Find the biaxial strain in the (0001) plane at which Ba3Sr3Mn2N6 (P-6) has a volume per atom of 21.801 Å³, within 0.060 Å³. The runs use PBEsol in VASP 6.6.1. Runs are possible only at 0, +1.5, +3 and +4.5 %.

At 0 %, the first run gives 20.593 Å³. Because stretching a crystal usually gives it more volume, a result that is too low calls for +3 % next. It gives 21.412 Å³. A linear estimate gives about +4.4 %. The nearest setting that can be run is +4.5 %. It gives 21.824 Å³. The result meets the target 21.801 Å³ within the tolerance, so no further run is needed.

The complete sequence of runs is given in the table that follows.

| strain (%) | volume per atom (Å³) |
|---|---|
| 0 | 20.593 |
| 3 | 21.412 |
| 4.5 | 21.824 |